The question is which share of S replaced by Te brings the density of ZnHgSeS (P3m1) to 6.55 g/cm³, within 0.02 g/cm³. Calculations with PBE in GPAW answer it. The set of possible settings is limited to 0, 33.3, 66.7 and 100 %.

First setting: 33.3 %. Result: 6.38 g/cm³. Too low. A probe at 66.7 % is needed to find the direction. It yields 6.49 g/cm³.

A straight line through the last two results points to roughly 85 %. The next run uses 100 %, the nearest setting. It yields 6.56 g/cm³. This meets the target of 6.55 g/cm³ within the tolerance. The search stops after three runs.